The task is to find, among 11 crystals of space group P4_2/mnm that contain oxygen, a crystal with an elastic constant C12 of 110.10 GPa, to within 4.00 GPa, calculating one candidate at a time with r2SCAN in the unnamed plane-wave code.

Here is the volume per atom for each candidate, taken from earlier calculations:

| candidate | volume per atom (Å³) |
|---|---|
| ZnO | 12.3 |
| ZrO2 | 12.9 |
| SiO2 | 7.8 |
| CdO | 17.0 |
| GeO2 | 9.3 |
| MgO | 12.3 |
| Ga2MoO6 | 10.3 |
| Al2MoO6 | 9.6 |
| In2MoO6 | 12.3 |
| SnO2 | 12.1 |
| TiO2 | 10.4 |

Earlier results for crystals of space group P4_2/mnm that contain oxygen show that a larger volume per atom mostly goes with a lower elastic constant C12, and we use that to pick the next candidate. The first calculation is for GeO2, and the result is 185.35 GPa. The value lies above the target. A crystal with a larger volume per atom should help, so ZnO (12.3 Å³) is next, giving 109.89 GPa. So this is the crystal we were looking for.